Screening films with (010) faces for a target electron affinity

We search 12 films with (010) faces for one with an electron affinity of 4.6 eV (to within 0.1 eV), calculating candidates one by one with PBE+D3(BJ) in SIESTA. Structural relaxation was done separately, with PBEsol. The table below lists the band gap for every candidate, taken from earlier calculations.

```
candidate,crystal structure,film,band gap (eV)
MgZn2CdO4(010),Cm,5.0 Å,1.7
Si2GeN4(010),P2_1/m,4.4 Å,0.6
CsPbBr3(010),Pnma,4.5 Å,3.9
AlIn2P3(010),Imm2,12.2 Å,1.3
AlGa2As3(010),Cm,18.1 Å,1.0
LiAuTe4(010),P2/c,13.1 Å,0.4
ZnCdHg4Se6(010),Cm,12.8 Å,0.8
SiGeSnN4(010),P2_1/m,7.8 Å,0.3
Si3GeO8(010),Immm,9.0 Å,2.9
Al4AsP3(010),Cm,5.9 Å,0.3
GaIn4AsP4(010),Cm,4.1 Å,1.8
La2S2O(010),Pnma,6.1 Å,2.0
```

Earlier results for films with (010) faces show that those with a larger band gap mostly have a smaller electron affinity, which guides our choice among them.

Our first calculation, for AlGa2As3(010), yields 4.0 eV. The value is too low, and SiGeSnN4(010), having a smaller band gap of 0.3 eV, is therefore examined. It gives 5.2 eV. The last two results point, on a straight line, to a band gap of about 0.7 eV. The nearest remaining crystal is Si2GeN4(010), with 0.6 eV, giving 5.2 eV. The value is above the target. The next candidate should have a larger band gap. ZnCdHg4Se6(010) has 0.8 eV, and it gives 4.7 eV. This is the crystal we were after, which completes the search.